Searching crystals of space group R3m for a target minimum direct gap

This search goes through 14 crystals of space group R3m one at a time, calculating the minimum direct gap with HSE06 in the unnamed plane-wave code, until one reaches 2.7 eV within 0.1 eV. The crystal structures had been relaxed beforehand with PBEsol. For all candidates the mean atomic mass is already available:

| candidate | mean atomic mass (u) |
|---|---|
| InBN2 | 38 |
| Si3SnO8 | 28 |
| Hf2CoCuGe2 | 104 |
| MgZn4Te5 | 92 |
| Al2SbP | 52 |
| Mg5Zn3O8 | 28 |
| CdPb3Te2Se2 | 143 |
| Al6GaP7 | 32 |
| In4TeSeC2 | 86 |
| ZnHgTeSe | 118 |
| ScZnInO4 | 41 |
| Lu4TeSeC2 | 116 |
| Sc2GaIn2N5 | 46 |
| MgZn4O5 | 37 |

Among earlier results for crystals of space group R3m, those with a higher mean atomic mass mostly have a smaller minimum direct gap, which guides the choice here.

We began with Al6GaP7, which gives 3.1 eV. The result is above the target, so we moved to ScZnInO4, whose mean atomic mass is higher at 41 u. It gives 3.5 eV. For ScZnInO4 the value went the wrong way despite the rule of thumb, which shows that the mean atomic mass does not decide everything. We carried on. Being above the target, this pointed towards a higher mean atomic mass, so I took Al2SbP next, with a mean atomic mass of 52 u, and got 1.1 eV. The last two results, taken on a straight line, point to a mean atomic mass near 45 u. Next is Sc2GaIn2N5, closest at 46 u. It gives 2.6 eV. That identifies the crystal sought, and no further candidates are needed.